## Matching a target formation energy within a set of crystals of space group Pmna

This search examines 8 crystals of space group Pmna for a formation energy of -0.38 eV/atom, with a tolerance of 0.05 eV/atom. Each candidate is calculated individually with PBE, using VASP 6.6.1. As a basis for the selection, the table lists the previously known mean atomic mass of each candidate.

```
candidate  mean atomic mass (u)
NiAu3Pb2                 177.33
HgPdO2                    84.75
SrGaSi                    61.81
ScTaPb2S6                 83.27
ZnPdO2                    50.95
Sr2ZrHfO6                 54.09
MgPdO2                    40.68
CdPdO2                    62.71
```

Among crystals of space group Pmna, a higher mean atomic mass has in earlier results mostly gone with a higher formation energy, and the selection is guided accordingly.

Starting with CdPdO2, one obtains a formation energy of -0.73 eV/atom. Since the result is too low, the search moves to a higher mean atomic mass. The candidate ScTaPb2S6, whose mean atomic mass is 83.27 u, gives -0.92 eV/atom. The result for ScTaPb2S6 moved away from the target, contrary to the rule of thumb. The mean atomic mass is evidently not the only factor, and the search continues. Since the result is too low, the search moves to a higher mean atomic mass. The candidate HgPdO2, whose mean atomic mass is 84.75 u, gives -0.37 eV/atom. Accordingly, this is the crystal sought, and the search is concluded.